Finding the strain along [010] under uniaxial stress that gives GaIn3Sb4 (Amm2) a chosen mean nearest-neighbour distance

Which strain along [010] under uniaxial stress gives GaIn3Sb4 (Amm2) a mean nearest-neighbour distance of 2.7675 Å, within 0.0010 Å? To find out, we calculate the mean nearest-neighbour distance with r2SCAN in VASP 6.6.1 at several settings. We can carry out runs at 0, +1.2, +2.4 and +3.6 % and at no other settings.

Starting at 0 %, we find 2.7540 Å. So far the value is too low. Physics gives a clear hint here: stretching a crystal usually moves its atoms apart. Following that hint, we move to +1.2 % and obtain 2.7607 Å.

A linear estimate from the last two runs puts the target near +2.4 %. The nearest setting we can use is +2.4 %, and it gives 2.7677 Å. That is close enough to the target of 2.7675 Å, so we stop.